At which pressure does the mean nearest-neighbour distance of NiCu (P3m1) come to 2.4248 Å, within 0.0010 Å? We answer this with LDA calculations in GPAW. The workflow supports runs at 0, 2, 4 and 8 GPa and at no other settings.

Our first run is at 0 GPa and gives 2.4306 Å.

So far the result is too high. We know that pressure usually brings the atoms closer together, and that points the search toward 4 GPa. The run with 4 GPa gave 2.4181 Å.

From a straight line through the two latest points, the target should lie near 1.9 GPa. At 2 GPa, the nearest available setting, we get 2.4242 Å.

That is within the tolerance, so the search stops here.

Here is a summary of all the runs above, listed in the order we ran them.

```
pressure (GPa)  mean nearest-neighbour distance (Å)
0                                            2.4306
4                                            2.4181
2                                            2.4242
```